## Searching crystals that contain palladium for a wanted maximum zone-centre phonon frequency without LO shift

To find which of 14 crystals that contain palladium comes within 3.0 cm⁻¹ of a maximum zone-centre phonon frequency without LO shift of 285.8 cm⁻¹, I ran MEAM in LAMMPS 22 Jul 2025 for one candidate at a time. Below is the volume per atom of each candidate, taken from earlier calculations.

```
candidate           volume per atom (Å³)
V4Pd5 (I4/mmm)                    14.438
Co2Pd (CdI2 type)                 12.456
Ni6Pd (Immm)                      11.579
Ni3Pd (Cu3Au type)                12.104
Co4Pd (Cmcm)                      11.903
Ni3Pd (Pmmm)                      12.050
Co4Pd (I4/mmm)                    11.849
FePd (P4/mmm)                     13.650
Ni5Pd (C2/m)                      11.697
Co5Pd (P4/mmm)                    11.727
Ni3Pd4 (R-3m)                     13.359
Ni5Pd (P2/m)                      11.726
Ni2Pd (CdI2 type)                 12.480
Ni4Pd (C2/m)                      11.831
```

Earlier results for crystals that contain palladium point to a rule that holds for most of them: a larger volume per atom goes with a lower maximum zone-centre phonon frequency without LO shift. The candidates were picked on that basis. First candidate: Co4Pd (I4/mmm), giving 294.5 cm⁻¹. The result is above the target, so I took Ni3Pd (Pmmm), with a larger volume per atom of 12.050 Å³. It gives 284.7 cm⁻¹. That meets the target of 285.8 cm⁻¹, and the search stops after two runs.